This example shows how to search 16 sheets that contain iodine for an electron affinity of 1.817 eV, to within 0.070 eV, by calculating the electron affinity of one candidate at a time with PBE in GPAW 26.7.0.

Here is the band gap of each candidate, as found in earlier calculations.

\begin{tabular}{lr}
\hline
candidate & band gap (eV) \\
\hline
KI & 4.1 \\
BiI3 & 2.6 \\
In2ICl & 2.0 \\
GeI2 & 2.1 \\
YI3 & 3.1 \\
MnI2 & 1.2 \\
PI3 & 2.0 \\
InI3 & 1.9 \\
SbI3 & 2.2 \\
NiI2 & 0.4 \\
YBiI6 & 3.0 \\
ZnHgI4 & 2.1 \\
ZrHfI2N2 & 0.9 \\
MgCd3I8 & 2.4 \\
MgI2 & 3.7 \\
SnPbI4 & 2.1 \\
\hline
\end{tabular}

In earlier results for sheets that contain iodine, the band gap and the electron affinity mostly move in opposite directions, with a larger band gap going with a smaller electron affinity. This tells us which candidate to pick.

We begin with YI3, which gives an electron affinity of 3.477 eV. We are above the target, so we go to KI, whose band gap is larger at 4.1 eV. This gives 1.770 eV. That falls within the tolerance, so the search among the crystals is complete.